# Among crystals of space group P2/m that contain rhodium: a crystal with a specified density

One candidate at a time, the density of 8 crystals of space group P2/m that contain rhodium is calculated with PBEsol in VASP until one comes to 4.627 g/cm³ within 0.300 g/cm³.

Known values of mean atomic mass for all candidates are as follows.

```
candidate    mean atomic mass (u)
AgAuRh2                       128
CoRh                           81
Al6Co2RhRu3                    57
Ag3RhSn4                      113
Al6Cu2Rh                       44
Co4PdPt2Rh                    104
Co2RhRu                        80
Al6CoCu4Rh                     48
```

Earlier results suggest that, within crystals of space group P2/m that contain rhodium, the density is mostly higher where the mean atomic mass is higher. This informs the next choice. Candidate one is Al6Co2RhRu3: 7.542 g/cm³. As the value is above the target, Al6Cu2Rh is chosen next for its lower mean atomic mass of 44 u. It yields 4.475 g/cm³. That matches the target of 4.627 g/cm³ within the tolerance, so this is the crystal looked for, found after two runs.